# Matching a desired maximum zone-centre phonon frequency without LO shift within crystals of four elements

Among 15 crystals of four elements, we seek one with a maximum zone-centre phonon frequency without LO shift of 1774.59 cm⁻¹ to within 30.00 cm⁻¹, calculating the maximum zone-centre phonon frequency without LO shift with MACE-MPA-0 in MACE for one candidate at a time.

The candidates and their known values of the mean atomic mass are given in the following table.

| candidate | structure | mean atomic mass (u) |
|---|---|---|
| Zr2TaNbN4 | P-6m2 | 64.04 |
| MgHfAl2O6 | I-42m | 35.28 |
| Si4GeSnN8 | Pm | 29.70 |
| InCo3CuAg | P3m1 | 77.17 |
| LaYGa2O6 | P3m1 | 46.33 |
| InCdS2Cl | P2/m | 65.36 |
| Al4InBN6 | Cm | 26.47 |
| Zr2TiNbO8 | P-4m2 | 37.60 |
| Hf2TiWN4 | P2/m | 80.59 |
| AlGa5BiAs5 | P3m1 | 79.93 |
| Hf3Ta3Al2C4 | P3m1 | 98.36 |
| CaZnAl8Co2 | Cmmm | 36.60 |
| MgHfIn2O6 | P-6m2 | 52.84 |
| La2ZrZnO6 | Fm-3m | 53.04 |
| CaPCN | R3m | 24.27 |

For crystals of four elements, earlier data suggest that the maximum zone-centre phonon frequency without LO shift is mostly lower where the mean atomic mass is higher, which is used to direct the search.

The first candidate, CaZnAl8Co2, gives a maximum zone-centre phonon frequency without LO shift of 447.48 cm⁻¹.

The result is below the target, so Al4InBN6, with a lower mean atomic mass of 26.47 u, is calculated next and gives 870.61 cm⁻¹.

As this falls short of the target, a crystal with a lower mean atomic mass is chosen next: CaPCN, with 24.27 u, which gives 1775.04 cm⁻¹.

This crystal therefore meets the criterion of 1774.59 cm⁻¹, and the search concludes after three runs.